Which biaxial strain in the (10-10) plane gives Ga6As5P (P3m1) a mean nearest-neighbour distance of 2.3956 Å, within 0.0020 Å? Runs with r2SCAN in VASP 6.6.1 are used to find it. Runs are available only at -2.4, -1.2, 0, +1.2 and +2.4 %.

The first setting is 0 %. It gives 2.4270 Å. The last result was too high. The next setting was chosen on the side indicated by a known effect. That effect is that stretching a crystal usually moves its atoms apart. With -1.2 %, the value is 2.4109 Å. A linear estimate from the last two runs puts the target near -2.3 %. The closest setting is -2.4 %, which gives 2.3958 Å. The search finished after three runs. The last result is within the tolerance.